The goal is an elastic constant C11 of 105 GPa, within 4 GPa, among 9 crystals of space group I4/mmm that contain selenium. The candidates are calculated one by one with SevenNet-0 in SevenNet.

Earlier calculations already give the mean nearest-neighbour distance of each candidate, as listed in the table below.

| candidate | mean nearest-neighbour distance (Å) |
|---|---|
| Nb2Se5 | 2.47 |
| Mg5SeS4 | 2.59 |
| Sb2SeO2 | 2.45 |
| Sn4PbTe4Se | 3.14 |
| Bi2SeO2 | 2.54 |
| Ga2SeO2 | 2.22 |
| Mg4CuSe5 | 2.68 |
| Sc2SeO2 | 2.30 |
| Al2SeO2 | 2.12 |

Among crystals of space group I4/mmm that contain selenium, a larger mean nearest-neighbour distance has mostly gone together with a lower elastic constant C11 in earlier results. We use this to choose the next candidate. Starting with Sb2SeO2, the elastic constant C11 is 135 GPa. That is too high, so a crystal with a larger mean nearest-neighbour distance is next: Mg5SeS4, whose mean nearest-neighbour distance is 2.59 Å. It gives 120 GPa. Fitting a straight line through the two most recent results gives a mean nearest-neighbour distance of about 2.73 Å, and the nearest remaining candidate, Mg4CuSe5 at 2.68 Å, yields 98 GPa. The search ends here without a match. Going by the results so far and the rule that guided the search, the crystal we are after should have a mean nearest-neighbour distance between 2.59 Å and 2.68 Å, but none of the candidates we have not yet tried falls in that range. The closest result came from Mg4CuSe5, at 98 GPa.